**Tuning the density of Ga7InSe8 (P3m1) through the biaxial strain in the (0001) plane**

Using MACE at the MACE-MPA-0+D3(BJ) level, I search for the biaxial strain in the (0001) plane that brings the density of Ga7InSe8 (P3m1) to 5.42 g/cm³, with a tolerance of 0.02 g/cm³. The settings available to me were -4.5, -3, -1.5 and 0 %, and I have no results in between.

A first calculation at −3 % results in 5.30 g/cm³. At this point my result was too low. It is known that stretching a crystal usually lowers its density, so the next setting I chose was −4.5 %, and it yielded 5.42 g/cm³. This matches the target of 5.42 g/cm³ within the tolerance, so I stopped the search after two runs.